The task is to find the pressure at which the mean nearest-neighbour distance of GaInTe2 (I4/mcm) reaches 2.800 Å, within 0.003 Å. Calculations with r2SCAN+rVV10 in the unnamed code answer this. Calculations are available only at 0, 1, 2 and 4 GPa.

The search starts at 0 GPa. The result is 2.830 Å.
A result that is too high calls for a change of setting. The change is chosen because pressure usually brings the atoms closer together. 1 GPa is taken next. It yields 2.819 Å.
A linear estimate gives about 2.7 GPa. The run is made at 2 GPa, as close as the settings allow. The result is 2.810 Å.
The last two runs define a straight line. It meets the target at about 3.1 GPa. The next run is at 4 GPa, the nearest available setting, and gives 2.793 Å.
The search ends without a match. The results for the adjacent settings 2 GPa and 4 GPa bracket the target of 2.800 Å. Both miss the tolerance. The nearer result is 2.793 Å, from 4 GPa. A straight line between them crosses the target at about 3.2 GPa.